### Choosing from crystals that contain iron on the basis of maximum zone-centre phonon frequency without LO shift

Candidates are drawn from 8 crystals that contain iron, and for each in turn the maximum zone-centre phonon frequency without LO shift is calculated with WC in SIESTA 5.4.2. The aim is a value of 187.2 cm⁻¹, within 4.0 cm⁻¹.

For each candidate, the mean nearest-neighbour distance has already been calculated. The values are as follows.

| candidate | mean nearest-neighbour distance (Å) |
|---|---|
| Fe3Au (Cu3Au type) | 2.638 |
| VFeSb (half-Heusler) | 2.492 |
| FePd3 (Pmmm) | 2.673 |
| NbFeSb (half-Heusler) | 2.563 |
| AlFeBi2O6 (R3) | 2.022 |
| FeAu3 (Cu3Au type) | 2.840 |
| FeRuSe4 (P2/m) | 2.381 |
| FeTe2 (Pnnm) | 2.544 |

Within crystals that contain iron, earlier work shows that a lower maximum zone-centre phonon frequency without LO shift is mostly found together with a larger mean nearest-neighbour distance, and candidates are chosen accordingly.

AlFeBi2O6 is taken first. Its maximum zone-centre phonon frequency without LO shift is 679.4 cm⁻¹.

With the result above the target, FeAu3 follows, having a mean nearest-neighbour distance of 2.840 Å, which is larger. Its result is 186.6 cm⁻¹.

The result falls within the tolerance of the target, so this is the crystal being sought.